# Selecting from crystals that contain mercury by bulk modulus

One candidate at a time, the bulk modulus is calculated with PET-OMat-S in UPET until one of 11 crystals that contain mercury gives 37 GPa within 1 GPa.

Candidates and their volume per atom from prior calculations:

| candidate | volume per atom (Å³) |
|---|---|
| ZnCdHgSe3 (C222_1) | 28.0 |
| Zn2CdHg3Te3S3 (Cm) | 29.3 |
| ZnHgSe2 (P-4m2) | 27.0 |
| CdHgS2 (P3m1) | 26.6 |
| Hg5SeS4 (Cm) | 27.7 |
| Hg5Te4Se (R3m) | 35.8 |
| Hg5TeSe2S2 (C222) | 30.4 |
| Hg5Te2S3 (I-4m2) | 30.7 |
| Mg2Cd2HgTe5 (P3m1) | 35.7 |
| HgPdSi2 (Cmcm) | 17.9 |
| ZnHgTeSe (Pmm2) | 30.0 |

Earlier results for crystals that contain mercury show that a larger volume per atom mostly goes with a lower bulk modulus. This guides the choice of the next candidate. Run 1: Hg5TeSe2S2. Result 42 GPa. The result is too high. The next candidate is Hg5Te2S3, with a larger volume per atom of 30.7 Å³. It gives 42 GPa. Since the value is above the target, Mg2Cd2HgTe5 follows, with its larger volume per atom of 35.7 Å³. It gives 33 GPa. No crystal found. The results and the search rule place the volume per atom of the wanted crystal between 30.7 Å³ and 35.7 Å³. None of the remaining untried candidates lies in that interval. Nearest value: 33 GPa, for Mg2Cd2HgTe5.